## Finding the strain along [100] under uniaxial stress that gives AlGaIn2N4 (Cm) a set volume per atom

We want the strain along [100] under uniaxial stress at which the volume per atom of AlGaIn2N4 (Cm) reaches 13.534 Å³, within 0.007 Å³. PBE calculations in VASP answer this. We restrict the search to the settings we can compute, which are 0, +0.75, +1.5 and +2.25 %.

We begin with 0 %. This gives 13.485 Å³. Physics points the way here: stretching a crystal usually gives it more volume. With the value too low, we pick +0.75 %. The result is 13.531 Å³. This lies within the tolerance of the target, so the search ends.